Using CP2K with PBE, we calculate the density of states near the Fermi level of 11 films that contain aluminium, one at a time, until one reaches 0.512 states/eV per atom within 0.020 states/eV per atom.

For each candidate, the mean nearest-neighbour distance is already known from earlier calculations:

| candidate | crystal structure | film | mean nearest-neighbour distance (Å) |
|---|---|---|---|
| Ti2AlIr2Si3(010) | – | 9 Å, Al at the surface | 2.42 |
| ScTaAl2(100) | Pmn2_1 | 5.7 Å | 2.73 |
| Al4Ni(110) | I4/m | 13.0 Å | 2.52 |
| AlNiPtAs(100) | Pmn2_1 | 7.4 Å | 2.39 |
| Al2Ni(001) | Immm | 8.0 Å | 2.57 |
| AlNi4Ge3(001) | – | 12 Å, Al at the surface | 2.35 |
| Ta5Al4Ge6(0001) | – | 11 Å, Al at the surface | 2.66 |
| AlNiCu(100) | Imm2 | 6.9 Å | 2.49 |
| AlRu(110) | CsCl type | 8.4 Å | 2.59 |
| Zr2AlInC2N2(110) | – | 9 Å, Al at the surface | 2.16 |
| Al7Ga2Pt6(10-10) | – | 11 Å, Ga at the surface | 2.49 |

Since earlier results for films that contain aluminium mostly pair a larger mean nearest-neighbour distance with a higher density of states near the Fermi level, we choose candidates accordingly.

1. The first candidate is Ti2AlIr2Si3(010), with a density of states near the Fermi level of 0.786 states/eV per atom.
2. The result is above the target. Next is AlNi4Ge3(001), with a smaller mean nearest-neighbour distance of 2.35 Å, giving 0.387 states/eV per atom.
3. Drawing a straight line through the latest two results gives a mean nearest-neighbour distance of about 2.37 Å. We calculate AlNiPtAs(100) (2.39 Å) and obtain 0.506 states/eV per atom.

This crystal is the one we were looking for, and the search ends here after three runs.